Among 9 zinc-doped crystals, one with a substitution energy of 1.16 eV, within 0.05 eV, is sought. Calculations use PET-OMat-S in UPET, one candidate per run. The table lists the change in volume per atom of every candidate, taken from earlier calculations.

```
candidate  crystal structure                      defect  change in volume (%)
Al3PN2                  P3m1  Zn-doped, cell of 36 atoms                  0.55
Al4CuIr                 I422  Zn-doped, cell of 24 atoms                  0.42
W2MoSi6                 Immm  Zn-doped, cell of 27 atoms                  0.53
ScInCu2O4               P2/m  Zn-doped, cell of 32 atoms                  0.16
Al3CoNi2               P-3m1  Zn-doped, cell of 36 atoms                  0.02
GaBP2                    R3m  Zn-doped, cell of 28 atoms                 −0.69
NaIn2TlC2              P-6m2  Zn-doped, cell of 24 atoms                 −0.58
InNi               CsCl type  Zn-doped, cell of 32 atoms                 −1.34
Ti3In               P6_3/mmc  Zn-doped, cell of 24 atoms                 −1.62
```

The choice is guided by earlier results for zinc-doped crystals: where the change in volume per atom is larger, the substitution energy is mostly higher as well. The first candidate is Zn-doped NaIn2TlC2, with a substitution energy of 0.81 eV. The result is below target. Next is Zn-doped ScInCu2O4, with a larger change in volume per atom of 0.16 %, giving −0.16 eV. Zn-doped ScInCu2O4 does not follow the rule of thumb. Its result moved away from the target, so change in volume per atom alone does not decide. Zn-doped Al3PN2 follows, chosen for its larger change in volume per atom of 0.55 %. Result: 1.44 eV. A straight line through the last two results puts the target at a change in volume per atom of about 0.48 %. Closest among those left is Zn-doped W2MoSi6 (0.53 %), which gives 1.13 eV. The result lies within the tolerance, so the search stops at this crystal.